The aim is a mean nearest-neighbour distance of 2.6696 Å for HfTiTe2Se2 (single layer), within 0.0010 Å. The biaxial strain in its plane required is searched for with PBE in Quantum ESPRESSO 7.5. No settings other than -2, -1, 0, +1 and +2 % were considered in the runs.

Starting at -1 %, a value of 2.6637 Å is obtained. The result is too low, and stretching a crystal usually moves its atoms apart. The next setting is therefore +1 %, for which 2.6772 Å is obtained. A linear estimate from the last two runs places the target at about -0.1 %, so the nearest available setting, 0 %, is used. It gives 2.6703 Å. This is within the tolerance, and the search is ended.